## Screening crystals of space group Cmm2 for estimated Vickers hardness

Calculations with MACE-MPA-0 in MACE 0.3.16, carried out for one candidate at a time, are used to find which of 9 crystals of space group Cmm2 has an estimated Vickers hardness of 5.4 GPa within 0.1 GPa. The table below lists the bulk modulus of each candidate, taken from earlier calculations.

| candidate | bulk modulus (GPa) |
|---|---|
| Si5GeSn2 | 69.3 |
| Al2In2AsP3 | 80.2 |
| Ga2In2SbP3 | 62.5 |
| Ga2In2AsP3 | 69.6 |
| AlIn3Sb2P2 | 54.6 |
| AlGa3P2N2 | 89.5 |
| Si5Sn2C | 65.8 |
| AlIn3Sb2As2 | 48.2 |
| Al2In2Sb3As | 48.2 |

Earlier results for crystals of space group Cmm2 show that those with a higher bulk modulus mostly have a higher estimated Vickers hardness. This trend guides the choice of candidates.

For the first candidate, Si5Sn2C, the calculation gives 3.6 GPa.

This is too low, so a crystal with a higher bulk modulus is taken next: AlGa3P2N2, whose bulk modulus is 89.5 GPa. It gives 6.0 GPa.

Joining the two latest results by a straight line gives a bulk modulus of roughly 83.6 GPa for the target. Among those left, Al2In2AsP3 (80.2 GPa) is nearest, and its result is 5.4 GPa.

The result matches the target of 5.4 GPa within the tolerance, so this is the crystal that was looked for.